The search looks among 9 crystals that contain tantalum for one with a formation energy of 0.356 eV/atom, to within 0.050 eV/atom. Candidates are calculated one after the other with PBE in the unnamed plane-wave code.

The following values of mean nearest-neighbour distance come from earlier calculations on the candidates.

```json
[
  {"candidate": "Hf5Ta3Si8", "structure": "Pmm2", "mean nearest-neighbour distance (Å)": 2.65},
  {"candidate": "TaNb6P7", "structure": "R-3m", "mean nearest-neighbour distance (Å)": 2.53},
  {"candidate": "TaNb2Bi3", "structure": "Cm", "mean nearest-neighbour distance (Å)": 2.89},
  {"candidate": "TaCo3Rh3W", "structure": "P-4m2", "mean nearest-neighbour distance (Å)": 2.61},
  {"candidate": "TaWSe8", "structure": "P422", "mean nearest-neighbour distance (Å)": 2.64},
  {"candidate": "Ta4SbAs3O16", "structure": "P2", "mean nearest-neighbour distance (Å)": 1.89},
  {"candidate": "SrLi2Ta2Te7", "structure": "I4/mmm", "mean nearest-neighbour distance (Å)": 2.85},
  {"candidate": "TiTa", "structure": "Cmmm", "mean nearest-neighbour distance (Å)": 2.84},
  {"candidate": "ZrTaNbN3", "structure": "P3m1", "mean nearest-neighbour distance (Å)": 2.22}
]
```

For crystals that contain tantalum, earlier results suggest that the formation energy is mostly higher where the mean nearest-neighbour distance is larger. The choice of candidates follows this trend.

The first candidate is TaNb6P7, with a formation energy of -0.620 eV/atom. Since the value is too low, the search turns to a larger mean nearest-neighbour distance, choosing TaNb2Bi3 (2.89 Å). It gives 0.390 eV/atom. With this result the target is met, and the search among the crystals is complete.